The task is to find, among 11 crystals of two elements, a crystal with a band gap of 2.66 eV, to within 0.10 eV. Each candidate is calculated separately with r2SCAN+SOC in the unnamed plane-wave code.

Each candidate comes with a known mean atomic mass, as listed here.

| candidate | structure | mean atomic mass (u) |
|---|---|---|
| GeO2 | rutile | 35 |
| AlSb | zinc blende | 74 |
| Li2Te | antifluorite | 47 |
| TeO2 | P4_12_12 | 53 |
| Na2Te | antifluorite | 58 |
| TlI | CsCl type | 166 |
| HgF2 | fluorite | 80 |
| TiAs | NiAs type | 61 |
| K2Se | antifluorite | 52 |
| TaN | P-62m | 97 |
| LuN | rock salt | 94 |

For crystals of two elements, earlier results suggest a pattern. Where the mean atomic mass is higher, the band gap is mostly smaller. We let this guide the search.

First in line is K2Se. The calculated band gap is 2.46 eV. The result falls short of the target. So we look for a lower mean atomic mass and take Li2Te, with 47 u. Its result is 2.68 eV. This crystal meets the target of 2.66 eV. The search took two runs.